## A target electron affinity among films that contain mercury

This record follows a search through 10 films that contain mercury for an electron affinity of 3.696 eV, within 0.040 eV. Each candidate is calculated in turn with PBE, using SIESTA 5.4.2. The crystal structures were relaxed beforehand with a different method, PBEsol. The band gap of each candidate is known from earlier calculations and is listed below.

| candidate | crystal structure | film | band gap (eV) |
|---|---|---|---|
| MgHg4Te5(100) | I-4m2 | 9.2 Å | 1.14 |
| Hg2AsI(11-20) | R3m | 4.5 Å | 2.47 |
| MgZnHgTe3(11-20) | P3m1 | 9.0 Å | 1.78 |
| Zn2HgTe2Se(11-20) | P3m1 | 4.3 Å | 2.33 |
| MgHgO2(11-20) | P3m1 | 8.4 Å | 1.04 |
| Be3HgSe2S2(11-20) | R3m | 7.3 Å | 1.95 |
| MgHgTeSe(11-20) | R3m | 6.7 Å | 1.67 |
| HgPb3Te3Se(010) | Amm2 | 18.2 Å | 0.60 |
| ScGaHgO4(11-20) | R3m | 8.3 Å | 1.65 |
| Zn2CdHgS4(010) | Cm | 7.9 Å | 2.13 |

Earlier results for films that contain mercury show that those with a larger band gap mostly have a smaller electron affinity. This guides the choice of the next candidate. For the first candidate, Be3HgSe2S2(11-20), the electron affinity comes out as 3.580 eV. Since the value falls short of the target, MgZnHgTe3(11-20) was taken next because of its smaller band gap of 1.78 eV. The result is 3.480 eV. The result for MgZnHgTe3(11-20) moved away from the target, against the rule of thumb, so the band gap is not all that counts. The search continues. Since the value falls short of the target, ScGaHgO4(11-20) was taken next because of its smaller band gap of 1.65 eV. The result is 4.091 eV. A linear estimate from the last two results points to a band gap of about 1.73 eV. The closest candidate left is MgHgTeSe(11-20), at 1.67 eV. It gives 3.685 eV. The search therefore ends with this crystal.